The task is to find the biaxial strain in the (0001) plane at which Zr2HfN3 (P-3m1) has a mean nearest-neighbour distance of 2.2708 Å, within 0.0010 Å. For this, calculations are made with SevenNet-0 in SevenNet 0.13.0. Calculations can be run only at the following settings: -1, 0, +1 and +2 %.

First, the calculation is run at 0 %, giving 2.2785 Å. A value that is too high has been obtained. As stretching a crystal usually moves its atoms apart, the next run is made at −1 %. This run yields 2.2711 Å. The target is therefore met within the tolerance, and the search ends here after two runs.